### Dependence of the Young's modulus of ZrHfCo4Si4 (Cmmm) on the share of Si replaced by Ge

For ZrHfCo4Si4 (Cmmm), the share of Si replaced by Ge is varied until the calculated Young's modulus equals 180.2 GPa within 3.0 GPa. All runs use MACE-MPA-0 in MACE 0.3.16. Calculations are available only at the settings 25, 50, 75 and 100 %.

Starting at 50 %, the calculation produces 208.5 GPa. The value is above the target, and one result alone does not indicate the direction to go. A second run at 100 % gives 179.4 GPa. The result falls within the tolerance, which ends the search after two runs.